For TiCu4S4 (I-42m), the pressure giving a lattice parameter c of 10.33 Å (within 0.03 Å) is determined by a series of MACE-MPA-0 runs in MACE 0.3.16. Calculations are available for 0, 5, 10 and 20 GPa only.

A first run at 0 GPa gives 10.75 Å.

So far the value is too high. 10 GPa is tried next, since pressure usually shortens the lattice parameters. It gives 10.33 Å. The target of 10.33 Å is met within the tolerance, and the search is stopped.